Which strain along [100] under uniaxial stress gives Ba2SrTi3O9 (Amm2) the wanted band gap

Search log for Ba2SrTi3O9 (Amm2): which strain along [100] under uniaxial stress gives a band gap of 2.436 eV, with a tolerance of 0.008 eV? Each point is a PBE calculation in Quantum ESPRESSO. Only -2.25, -1.5, -0.75 and 0 % are available as settings for the runs.

At 0 %, the first calculation returns 2.287 eV.

With the starting run at the edge of the range and its value too low, all remaining candidates lie on one side. Result for -1.5 %: 2.383 eV.

A straight line through the last two runs reaches the target near -2.33 %. The nearest available setting is -2.25 %, which gives 2.439 eV.

Close enough to 2.436 eV. Done after three runs.